Which of the crystals that contain indium has the wanted minimum direct gap

This section searches 11 crystals that contain indium for a minimum direct gap of 1.244 eV, with a tolerance of 0.070 eV. The calculations use PBEsol+D3 in SIESTA and proceed candidate by candidate.

We know the mean atomic mass of all candidates beforehand. It is given in the table.

```
candidate    structure  mean atomic mass (u)
Al3In2As3P2        R3m                    60
LiInSe2           R-3m                    70
AlIn2Cu3O6        C2/m                    45
Al5InN6           P31m                    28
AlIn2N3          P-3m1                    50
Al5InAs6          P31m                    58
GaIn3Se4          P3m1                    91
MgGaInO4           R3m                    39
AlIn4AsP4           Cm                    69
Ga3In2N5         I-4m2                    51
Ga2In2Se3S        P3m1                    80
```

Among crystals that contain indium, a higher mean atomic mass has in earlier results mostly gone together with a smaller minimum direct gap. The search draws on this tendency. The search starts with Al3In2As3P2. The result is 0.971 eV. The value lies below the target. A lower mean atomic mass is called for, and Ga3In2N5, at 51 u, gives 0.588 eV. The result for Ga3In2N5 moved away from the target, against the rule of thumb. The mean atomic mass is evidently not all that counts. The search continues. Since the value is too low, the next candidate should have a lower mean atomic mass. For MgGaInO4 (39 u), the result is 2.114 eV. Through the two latest results we draw a straight line, which meets the target near a mean atomic mass of 46 u. We take AlIn2Cu3O6, with 45 u, and obtain 1.196 eV. This lies within the tolerance. This crystal is the one that was sought.